Find one of 13 crystals that contain sodium whose mean nearest-neighbour distance is 2.45 Å, within 0.05 Å. You compute the candidates one after another using PBE+D3(BJ) in SIESTA.

For each candidate you already know the mean atomic mass, as listed here.

```
candidate   structure  mean atomic mass (u)
NaAgO          I4/mmm                    49
Na2CO3       P6_3/mmc                    18
NaLiBr2        P4/mmm                    47
NaF         rock salt                    21
Ba2NaLiSb2      P-62m                    91
NaBr        rock salt                    51
RbNaCl2O8         R3m                    26
KBaNaSnO4         P-1                    48
Na2S3          Cmc2_1                    28
Na6BiSb         P-6m2                    59
Na2Te3           Cmce                    86
NaAgGeS3         P2_1                    50
BaNaSrClO6      F-43m                    38
```

Earlier results for crystals that contain sodium show that a higher mean atomic mass mostly goes with a larger mean nearest-neighbour distance. We use this to choose the next candidate. The first candidate is Ba2NaLiSb2, and its mean nearest-neighbour distance comes out as 3.25 Å. To bring the value down, you take Na6BiSb, with a lower mean atomic mass (59 u), and obtain 3.09 Å. That is too high, so the next candidate has a lower mean atomic mass: Na2S3, with 28 u. It gives 2.43 Å. The value is close enough to 2.45 Å, so this crystal is the answer.